Among 15 crystals of three elements, I looked for one with a volume per atom of 15.4 Å³, within 0.6 Å³, calculating the volume per atom with PET-OMAD-S in UPET for one candidate at a time.

Below is the mean atomic mass of every candidate, which did not need to be calculated:

```
candidate          mean atomic mass (u)
RbLiSe (P4/nmm)                      57
Pb4Se3S (Pmmm)                      137
In6BiSb5 (P-4m2)                    126
CuInS2 (R-3m)                        61
AlPO4 (P3_121)                       20
YAsO4 (I4_1/amd)                     38
Na2HgSn (F-43m)                      91
TaNbC2 (C2)                          74
KNbSe2 (P6_3/mmc)                    72
Ga5AsP4 (I-4m2)                      55
GaIn4As5 (I-4m2)                     90
Hf2SiC (R-3m)                        99
BaMgS2 (P4/mmm)                      56
TiMo3Ge8 (Pm)                        76
In3SbP2 (P3m1)                       88
```

The search was guided by a trend seen in earlier results for crystals of three elements, namely that a higher mean atomic mass mostly comes with a larger volume per atom.

Starting with TaNbC2, I obtained a volume per atom of 11.0 Å³. That is too low, so I took a crystal with a higher mean atomic mass next: Na2HgSn, with a mean atomic mass of 91 u. It gave 23.4 Å³. A linear estimate from the last two results gives a mean atomic mass of about 80 u. The closest remaining candidate is TiMo3Ge8, with 76 u, which gave 15.6 Å³. That result identifies the crystal I was looking for, and no further candidates were examined.